The aim is to find the biaxial strain in the (001) plane at which SrWO4 (I4_1/a) has an effective hole mass of 2.33 mₑ, to within 0.01 mₑ. Each trial setting is calculated with WC using SIESTA 5.4.2. Before these calculations, all structures were relaxed with a different method, r2SCAN. Runs are available at -4.5, -3, -1.5 and 0 % and at no other settings.

A first calculation at 0 % returns 2.46 mₑ. With the first run at a limit of the range and its value too high, the remaining choices all lie on one side. The run at -3 % yields 2.26 mₑ. From the last two results, a linear estimate places the target at roughly -1.9 %. The run at -1.5 %, the nearest available setting, yields 2.34 mₑ. This is within the tolerance, so the search is complete.